## Screening crystals of three elements for a target minimum direct gap

We sought, among 12 crystals of three elements, a crystal with a minimum direct gap of 2.528 eV to within 0.100 eV. Candidates were calculated one after another with revTPSS using VASP 6.6.1. These calculations were performed on structures relaxed earlier with PBEsol. The mean atomic mass of each candidate is already known and is listed below.

| candidate | structure | mean atomic mass (u) |
|---|---|---|
| TaNbO5 | Pmn2_1 | 51 |
| Sc3GaO6 | R3 | 30 |
| Cd2SeS | P3m1 | 84 |
| CsCu2Cl3 | Cmcm | 61 |
| Ge3Sn3N8 | R3 | 49 |
| FeSbO3 | R3c | 45 |
| AlBiO3 | R-3 | 57 |
| CsAgH2 | R-3m | 61 |
| Cd2TeSe | P3m1 | 108 |
| In4SbP3 | I-42m | 84 |
| CaTiO3 | Pnma | 27 |
| NbInO4 | P-4m2 | 45 |

The choice of candidates was guided by earlier results for crystals of three elements, in which a higher mean atomic mass mostly goes with a smaller minimum direct gap.

The first candidate, FeSbO3, gives a minimum direct gap of 1.204 eV. The value lies below the target. The next candidate, CaTiO3, has a lower mean atomic mass of 27 u and gives 2.535 eV. This crystal thus satisfies the target of 2.528 eV within the tolerance and is the one sought.